A survey of crystals that contain antimony in search of a wanted maximum zone-centre phonon frequency without LO shift

The task is to pick, from 14 crystals that contain antimony, a crystal with a maximum zone-centre phonon frequency without LO shift of 236.8 cm⁻¹ within 20.0 cm⁻¹. We calculate the maximum zone-centre phonon frequency without LO shift with PET-MAD-S 1.6 in UPET, one candidate at a time.

Earlier calculations give the mean nearest-neighbour distance for every candidate, as listed in the following table.

| candidate | mean nearest-neighbour distance (Å) |
|---|---|
| BaPtSb (P-6m2) | 2.96 |
| In8SbAsP6 (Cm) | 2.57 |
| VSbC2 (P6_3mc) | 2.03 |
| GaSbAsP (Pmm2) | 2.50 |
| Ga4SbAs2P (P3m1) | 2.45 |
| Al2Ga4SbN5 (Pm) | 1.97 |
| Ca3Ag3SbP2 (P-6) | 2.81 |
| In5Sb2As2P (R3m) | 2.66 |
| CuAuSnSb (P3m1) | 2.70 |
| CaZrSi2Sb2 (Imm2) | 2.74 |
| Al3GaSb3P (Cm) | 2.53 |
| GaIn2BiSb2 (Cm) | 2.74 |
| Al2GaBSb4 (P3m1) | 2.52 |
| Cs2AuSbCl6 (P4/mmm) | 2.81 |

Since earlier results for crystals that contain antimony show that a larger mean nearest-neighbour distance mostly goes with a lower maximum zone-centre phonon frequency without LO shift, this trend serves as a guide in the search. The first candidate is BaPtSb, and its maximum zone-centre phonon frequency without LO shift comes out as 176.5 cm⁻¹. Since the result is too low, we move to Ca3Ag3SbP2, whose mean nearest-neighbour distance of 2.81 Å is smaller. Its result is 241.0 cm⁻¹. This crystal is the one we were looking for, found after two runs.